The question here is which pressure gives ZnSbAsO (P4/nmm) a lattice parameter a of 3.853 Å, within 0.005 Å. It is answered by a series of LDA calculations in SIESTA 5.4.2. Calculations are available only at the settings 0, 3, 6 and 12 GPa.

A first calculation at 0 GPa gives a value of 3.879 Å. At this stage the value was too high. It is known that pressure usually shortens the lattice parameters. The search therefore turned to 3 GPa, and the result was 3.852 Å. The result falls within the tolerance, which ends the search after two runs.